Biaxial strain in the (110) plane required for a target Fermi velocity in Ir (fcc)

The biaxial strain in the (110) plane at which the Fermi velocity of Ir (fcc) reaches 7.9 ×10⁵ m/s, within 0.1 ×10⁵ m/s, is sought by calculations with rMS-RPBEl in VASP. Calculations can be carried out at -3, -1.5, 0, +1.5 and +3 % and at no other settings.

At -1.5 %, a value of 8.3 ×10⁵ m/s is obtained in the first run. The value exceeds the target. Since the direction is not known from a single run, a second run is made at +1.5 %, giving 7.9 ×10⁵ m/s. This lies within the tolerance of the target, and the search is stopped here.